The question was which pressure brings the lattice parameter a of ZnO (wurtzite) to 3.1994 Å, give or take 0.0030 Å. I answered it with LDA runs in VASP. Keep in mind that the settings are limited to 0, 4, 8 and 12 GPa.

I began with a run at 8 GPa. It came out at 3.1490 Å.

We are too low at this point. It is known that pressure usually shortens the lattice parameters. That points to 0 GPa, which gives 3.1975 Å.

This lies within the tolerance of the target. The search took two runs.